Among 9 crystals that contain oxygen, one with a band gap of 5.75 eV to within 0.20 eV is sought. Candidates are calculated one after another, using WC in GPAW. Geometries were taken from a prior relaxation with PBEsol.

The candidates and their known mean atomic mass are listed below.

| candidate | structure | mean atomic mass (u) |
|---|---|---|
| CeFePO | P4/nmm | 60.73 |
| Li4ZrO4 | Cmcm | 20.33 |
| Hf2N2O | Cmc2_1 | 80.20 |
| SiO2 | P4_12_12 | 20.03 |
| Zn4Se3O | Cm | 64.30 |
| MgBi2O6 | C2/m | 59.81 |
| ScInO3 | R-3 | 41.55 |
| ScInO3 | R32 | 41.55 |
| ScAlO3 | I4/mcm | 23.99 |

For crystals that contain oxygen, earlier results indicate that the band gap is mostly smaller where the mean atomic mass is higher. This trend is used to select the next candidate.

For the first candidate, ScAlO3, the band gap comes out as 2.72 eV. This is below the target, so a crystal with a lower mean atomic mass is taken next: SiO2, with a mean atomic mass of 20.03 u. It gives 5.71 eV. This meets the target within the tolerance, and the crystal sought is thus identified.